To find where the band gap of LuGaO3 (P6_3/mmc) equals 2.26 eV within 0.01 eV, we vary the biaxial strain in the (11-20) plane and calculate each setting with PBE in SIESTA 5.4.2. We compute this quantity only at -2.4, -1.6, -0.8 and 0 %.

The first run, at 0 %, gives 2.11 eV. Because the first run sits at an extreme setting and its value falls short of the target, every remaining candidate lies on one side. The next run uses -0.8 % and yields 2.17 eV. The last step goes the right way but not far enough, so we continue to -1.6 %, which gives 2.22 eV. Drawing a straight line through the two latest results places the target at about -2.24 %. At the nearest setting, -2.4 %, we find 2.27 eV. This run satisfies the tolerance and completes the search.

We summarize all of these runs below, in the order in which they were made.

| strain (%) | band gap (eV) |
|---|---|
| 0 | 2.11 |
| -0.8 | 2.17 |
| -1.6 | 2.22 |
| -2.4 | 2.27 |